The question is which pressure gives Sn2Pb2Se3S (I4/mmm) a change in volume per atom of -1.0 %, within 0.1 %. It is answered by calculations with PET-OMat-S, carried out in UPET 0.3.1. Calculations are available only at the following settings: 0.5, 1, 1.5 and 2 GPa.

The first setting tried is 2 GPa, and the value there is -3.9 %. The search proceeds to 1 GPa and obtains -2.0 %. This follows from the first run, made at the edge of the range, having returned too low a value, which left only one side to explore. A linear estimate from the last two runs puts the target at about 0.47 GPa. The closest setting available is 0.5 GPa, and it gives -1.0 %. This is within the tolerance, and the search ends after three runs.

The following table gives each of these runs in turn, in the order in which they were carried out.

| pressure (GPa) | change in volume (%) |
|---|---|
| 2 | -3.9 |
| 1 | -2.0 |
| 0.5 | -1.0 |